To find the pressure at which the band gap of ZnCdTe2 (R3m) comes to 0.73 eV, give or take 0.01 eV, I did a series of PBE runs in SIESTA 5.4.2. The only settings available for runs are 0, 0.5, 1 and 2 GPa.

At 0 GPa the result is 0.68 eV.

The next run uses 0.5 GPa and gives 0.72 eV. I chose it because the first run, made at the extreme setting, gave a result that was too low, so only settings on one side were left. That is within the tolerance, so the search ends here.